### Search among crystals with the rock-salt structure for a target Fermi velocity

PBE calculations in VASP 6.6.1 are run one candidate at a time to find which of 13 crystals with the rock-salt structure has a Fermi velocity of 7.1 ×10⁵ m/s, within 0.3 ×10⁵ m/s. All calculations start from structures relaxed with PBEsol.

Each candidate's mean atomic mass is known beforehand and shown in the table below.

\begin{tabular}{lr}
\hline
candidate & mean atomic mass (u) \\
\hline
TaC & 96.5 \\
ZrC & 51.6 \\
TiN & 30.9 \\
ScSb & 83.4 \\
FeO & 35.9 \\
NaS & 27.5 \\
InTe & 121.2 \\
AlAs & 51.0 \\
SiC & 20.0 \\
NbC & 52.5 \\
ZrN & 52.6 \\
ScBi & 127.0 \\
ZrGe & 81.9 \\
\hline
\end{tabular}

Among crystals with the rock-salt structure, a higher mean atomic mass has mostly gone with a higher Fermi velocity in earlier results. The search uses this as a guide.

Starting with FeO, the Fermi velocity comes out as 3.1 ×10⁵ m/s.

Too low. Next comes TaC, whose mean atomic mass is higher at 96.5 u, and it gives 9.6 ×10⁵ m/s.

From a linear estimate through the last two results, the target lies near a mean atomic mass of 73.2 u. The closest remaining candidate is ZrGe, at 81.9 u, giving 4.7 ×10⁵ m/s.

A straight line through the last two results puts the target at a mean atomic mass of about 89.1 u. Of those left, ScSb comes nearest (83.4 u), and it gives 6.9 ×10⁵ m/s.

This is within the tolerance of the target, so this crystal is the one sought.